**A target minimum direct gap among crystals that contain magnesium**

Calculations with rev-vdW-DF2 in VASP are run on 16 crystals that contain magnesium in turn. The aim is a minimum direct gap of 3.0 eV. The tolerance is 0.2 eV. Each candidate has a formation energy from earlier calculations. These values are collected in the following table.

| candidate | structure | formation energy (eV/atom) |
|---|---|---|
| MgHf2GeO6 | R3 | −2.9842 |
| Li2MgCdF6 | P4/mmm | −2.6695 |
| MgZnSnO3 | P4mm | −1.6739 |
| MgSn3O4 | P4mm | −1.6903 |
| MgSn7O8 | R3m | −1.4358 |
| Sr2MgS3 | P-3m1 | −2.0389 |
| Mg2CdSn5O8 | Pm | −1.6466 |
| Mg2CdSn5Se8 | Pm | −0.5965 |
| Mg2In2Te2Se3 | P-3m1 | −0.7413 |
| Mg2Al2Te2S3 | P-3m1 | −1.0838 |
| MgGa2Se4 | R-3m | −0.7718 |
| MgHfO3 | P4mm | −3.0750 |
| MgPbSe2 | R3m | −0.8225 |
| Li2Mg3F8 | R-3m | −3.4491 |
| MgSnO3 | P4mm | −1.9148 |
| MgSnO2 | Pmm2 | −1.9357 |

For crystals that contain magnesium, earlier results show a trend. Where the formation energy is higher, the minimum direct gap is mostly smaller. The choice of candidates follows this trend.

1. The first calculation is for MgZnSnO3. The minimum direct gap is 1.6 eV.
2. The target is higher than this result. The next choice is Li2MgCdF6, whose formation energy is lower, at −2.6695 eV/atom. It gives 4.9 eV.
3. Fitting a straight line to the last two results gives a formation energy of about −2.0963 eV/atom. Of the candidates left, Sr2MgS3 is closest, with −2.0389 eV/atom. It yields 3.0 eV.

The sought crystal has been found. No further candidates are checked.